Which of 9 crystals of space group P3m1 has a band gap of 0.9 eV, within 0.1 eV? The band gap is calculated with GLLB-SC in GPAW, one candidate at a time. The calculations start from structures that had been relaxed beforehand with PBE.

The following table lists the candidates and their mean atomic masses, which are already known.

```
candidate    mean atomic mass (u)
Al2GaP3                        36
Cd5PbSe6                      104
Mg3HgS4                        50
Zn2Hg3PbS6                     94
ZnCd2Te3                      112
Zn2CdHg3S6                     86
MgZn2HgS4                      60
Mg2Zn3Hg3S8                    69
Al5GaN6                        24
```

Since earlier results for crystals of space group P3m1 show that those with a higher mean atomic mass mostly have a smaller band gap, the mean atomic mass of each candidate offered a guide to where its band gap would lie.

1. The search starts with MgZn2HgS4, which gives a band gap of 2.0 eV.
2. This is above the target, and Zn2CdHg3S6 is chosen next for its higher mean atomic mass of 86 u. It yields 0.9 eV.

This crystal is the one that was looked for, and the search ends after two runs.